Problem: 14 crystals of four elements are candidates for a maximum zone-centre phonon frequency without LO shift of 739.3 cm⁻¹, within 20.0 cm⁻¹. We calculate them one by one with PBEsol in VASP 6.6.1. Start from bulk modulus, known for each candidate from earlier calculations.

```
candidate            bulk modulus (GPa)
BeAl2SiAs4 (I-42m)                 76.0
Cd2SnSe2S (I4mm)                   65.2
Al5InAs3P3 (Cm)                    75.8
NaSr2SiI (P4mm)                    14.1
AlIn2AsN2 (Imm2)                  109.1
SrLi4Se2I2 (P4/mmm)                24.4
TiAlCuW (F-43m)                   163.6
ScAl2In3N6 (C2/m)                 208.7
SrCa2AsN (P4/mmm)                  60.5
LaScInN3 (I4mm)                   137.9
Al2GaIn2P5 (R3m)                   76.9
BaNaNb2O6 (P4/mmm)                189.6
YScIn2N4 (C2/m)                   181.2
KHfPBr2 (P-6m2)                    40.9
```

Use the trend found earlier for crystals of four elements: a higher bulk modulus mostly means a higher maximum zone-centre phonon frequency without LO shift. The first candidate is Al2GaIn2P5, with a maximum zone-centre phonon frequency without LO shift of 445.4 cm⁻¹. To bring the value up, we choose a higher bulk modulus. BaNaNb2O6 has 189.6 GPa and gives 746.2 cm⁻¹. This crystal meets the tolerance and ends the search.